### Target formation energy among crystals that contain ruthenium

Which of 11 crystals that contain ruthenium has a formation energy of -1.25 eV/atom, to within 0.08 eV/atom? Calculations with MACE-MPA-0 in MACE, one candidate at a time, answer this. From previous calculations, the mean nearest-neighbour distance of each candidate is as follows.

```
candidate,structure,mean nearest-neighbour distance (Å)
RuSnPb2O6,I4/m,2.147
NiPtRuSi6,Imm2,2.397
CoRuSn2,P6/mmm,2.653
PtRu3,P-6m2,2.657
Fe3Ru3S8,R-3m,2.189
NiRu2SiGe2,P3m1,2.501
SrCaRu2O6,I-42m,2.099
LaAl2RuO6,R32,1.975
AlCoRu,Cmcm,2.493
VRu3,P6_3/mmc,2.647
AlCoCuRu,F-43m,2.543
```

Previous results for crystals that contain ruthenium point to a trend: a larger mean nearest-neighbour distance mostly comes with a higher formation energy. The search follows this trend. The search begins with PtRu3, giving 0.04 eV/atom. The result is too high. Choosing a smaller mean nearest-neighbour distance, we take NiPtRuSi6, whose mean nearest-neighbour distance is 2.397 Å, and get -0.39 eV/atom. Too high, then, so we look for a smaller mean nearest-neighbour distance and pick RuSnPb2O6 (2.147 Å). The result is -1.28 eV/atom. This crystal is the one sought, which ends the search after three runs.